For Ga2PN (P4/mmm), we search for the share of Ga replaced by Al that brings the maximum zone-centre vibration frequency to 485.91 cm⁻¹, allowing a deviation of 7.00 cm⁻¹. All runs use PET-OMAD-S in UPET 0.3.1. Only the following settings are available for runs: 0, 25, 50, 75 and 100 %.

A first calculation at 75 % yields 511.70 cm⁻¹. Too high, but a single point says nothing about the slope. We therefore run at 100 %, which gives 548.65 cm⁻¹. If the value changes linearly, the target lies at about 58 %. So we take 50 %, the nearest setting, and find 482.69 cm⁻¹. Since this is within the tolerance, the search is finished after three runs.